### Progress on a search of crystals that contain barium by longitudinal speed of sound

Among 8 crystals that contain barium, we want one with a longitudinal speed of sound of 5.36 km/s, accepting a deviation of up to 0.10 km/s. The candidates are run one by one with RPBE in SIESTA.

The table below lists the mean nearest-neighbour distance of each candidate, taken from earlier calculations.

```
candidate,structure,mean nearest-neighbour distance (Å)
BaSrHfTiO6,F-43m,2.20
BaAgBi,P6_3/mmc,3.23
Ba2NbAlO6,Fm-3m,2.18
Ba2AgAuBi2,P-3m1,3.21
Ba2TaAlO6,Fm-3m,2.18
BaAuBi,P6_3/mmc,3.20
Ba2AgAuBi2,P-6m2,3.21
Ba2Hf2S3O3,Fmmm,2.46
```

For crystals that contain barium, previous results suggest that the mean nearest-neighbour distance and the longitudinal speed of sound tend to move in opposite directions: a larger mean nearest-neighbour distance mostly means a lower longitudinal speed of sound. The search makes use of this.

1. We started with BaAgBi, which gives 2.95 km/s.
2. Since the value is too low, we picked Ba2Hf2S3O3, which has a smaller mean nearest-neighbour distance of 2.46 Å. The result is 5.39 km/s.

This crystal meets the target within the tolerance, so no further candidates were needed after two runs.